For YAl2 (cubic Laves), runs with r2SCAN in GPAW search for the pressure that brings the lattice parameter a to 7.8465 Å, within 0.0030 Å. At settings other than 0, 0.5, 1 and 2 GPa, no runs can be done.

Starting at 0 GPa yields 7.8519 Å.

The value so far is too high. Since pressure usually shortens the lattice parameters, the next run moves to 1 GPa, which gives 7.8220 Å.

With the target between the values at 0 GPa and 1 GPa, the next run at 0.5 GPa gives 7.8367 Å.

No setting meets the tolerance. The neighbouring settings 0 GPa and 0.5 GPa bracket the target of 7.8465 Å, but neither result lies close enough. Closest is 0 GPa, at 7.8519 Å. A straight line between the two results reaches the target at about 0.18 GPa.